### Picking one of the films that contain lead by its ionisation energy

Using r2SCAN+rVV10 in VASP, we calculate the ionisation energy of 11 films that contain lead, one at a time, until we find one at 4.1 eV within 0.1 eV. Before these calculations, all structures were relaxed with PBEsol.

The table below gives the band gap for each candidate, taken from earlier calculations.

\begin{tabular}{lrrr}
\hline
candidate & crystal structure & film & band gap (eV) \\
\hline
SnPbTe2(110) & – & 10 Å, Sn at the surface & 0.29 \\
Pb5Te4Se(11-20) & R-3m & 9.0 Å & 1.08 \\
Sn4PbSe5(110) & I4/mmm & 6.0 Å & 0.83 \\
SnPb4Se5(100) & I4/mmm & 8.6 Å & 0.97 \\
PbS(001) & rock salt & 17.7 Å & 1.24 \\
Pb4Se3S(110) & P4/mmm & 9.1 Å & 0.93 \\
PbSe(001) & rock salt & 9.2 Å & 0.95 \\
Pb4TeSe2S(100) & I4/mmm & 9.2 Å & 0.56 \\
BaSn2PbS4(010) & – & 12 Å, Pb at the surface & 2.06 \\
BaPbTe2(110) & – & 10 Å, Pb at the surface & 0.99 \\
CdPbTeSe(11-20) & R3m & 6.4 Å & 1.95 \\
\hline
\end{tabular}

For films that contain lead, earlier results point to a simple trend: the band gap and the ionisation energy tend to rise together, so a larger band gap mostly means a higher ionisation energy. That trend guides our choice.

Starting with PbS(001), we find an ionisation energy of 4.5 eV. Too high. The next candidate should have a smaller band gap, so we pick Sn4PbSe5(110), with 0.83 eV, and get 4.0 eV. With that, this crystal meets the target of 4.1 eV, and no further candidates need checking.